**Selecting from films with (110) faces by electron affinity**

We searched 10 films with (110) faces for an electron affinity of 1.256 eV within 0.100 eV, calculating one candidate at a time with HSE06@PBE in GPAW 26.7.0. Prior to these runs, each structure was relaxed with PBE. The table lists the band gap of each candidate, taken from earlier calculations.

```
candidate,crystal structure,film,band gap (eV)
ZnSe(110),zinc blende,8.1 Å,2.76
B3AsP2(110),–,"10 Å, As at the surface",1.29
PbTe(110),rock salt,9.3 Å,1.41
SnC(110),zinc blende,"7.2 Å, H-capped",2.86
SrCa2F6(110),Immm,6.5 Å,8.41
In2Ge2O7(110),C2/m,15.9 Å,3.13
MgO(110),zinc blende,4.9 Å,4.03
CdSiAs2(110),I-42d,8.5 Å,1.45
Al2Ga3N5(110),–,"8 Å, Al at the surface",2.67
SnSeS(110),Imma,8.1 Å,1.42
```

Among films with (110) faces, a larger band gap has mostly gone with a smaller electron affinity in earlier results. The choice follows this.

1. Starting with In2Ge2O7(110), the electron affinity comes out as 5.620 eV.
2. Too high. Next is SrCa2F6(110), with the larger band gap of 8.41 eV, giving 1.218 eV.

This lies close enough to the target of 1.256 eV, which makes this crystal the answer.